We look for the biaxial strain in the plane normal to [001] at which SiO2 (P4_12_12) has a band gap of 5.67 eV. A deviation of up to 0.01 eV is accepted. The calculations use PBEsol in the unnamed plane-wave code. Calculations are available only at -2.63, 0, +0.29 and +0.95 %.

A first calculation at 0 % yields 5.57 eV. The result is below the target. A single run gives no direction. So a second run follows at +0.29 %, and it gives 5.56 eV. A linear estimate from the last two runs puts the target near -2.90 %. The closest setting that can be used is -2.63 %. The run there gives 5.66 eV. The result lies within the tolerance. The search took three runs in total.